The question here is which of 13 crystals that contain antimony reaches a maximum zone-centre phonon frequency without LO shift of 137.2 cm⁻¹, give or take 30.0 cm⁻¹. We calculated the maximum zone-centre phonon frequency without LO shift one candidate at a time, using PBEsol in VASP.

Here are the mean nearest-neighbour distances of all the candidates, as found in earlier calculations.

| candidate | structure | mean nearest-neighbour distance (Å) |
|---|---|---|
| TaSbO5 | Cmcm | 1.896 |
| GaIn2Sb2P | I-4m2 | 2.620 |
| Ca3SbAs | Pm-3m | 2.937 |
| CaAlCuSb2 | P3m1 | 2.697 |
| AlInSbN | Pmm2 | 2.184 |
| NaSbTe2 | R-3m | 3.100 |
| TaSb2 | C2/m | 2.840 |
| Al8Sb4As3P | C2 | 2.492 |
| Ga2SbAs | Pmn2_1 | 2.496 |
| LaSb | rock salt | 3.225 |
| Cs2NbSbO6 | P4/mmm | 2.215 |
| Na2NbSbO6 | P4/mmm | 2.127 |
| InTlSbN | P3m1 | 2.385 |

Our choice was guided by earlier results for crystals that contain antimony, where those with a larger mean nearest-neighbour distance mostly have a lower maximum zone-centre phonon frequency without LO shift.

For TaSb2, our first candidate, we get a maximum zone-centre phonon frequency without LO shift of 229.7 cm⁻¹.

Since this is too high, the next candidate should have a larger mean nearest-neighbour distance. We chose Ca3SbAs (2.937 Å) and got 316.4 cm⁻¹.

This goes against the rule of thumb: Ca3SbAs takes us further from the target. Clearly the mean nearest-neighbour distance does not decide everything, so we continued. To bring the value down, a crystal with a larger mean nearest-neighbour distance is chosen: LaSb, at 3.225 Å. It gives 126.5 cm⁻¹.

This crystal fits the target of 137.2 cm⁻¹, and the search ends after three runs.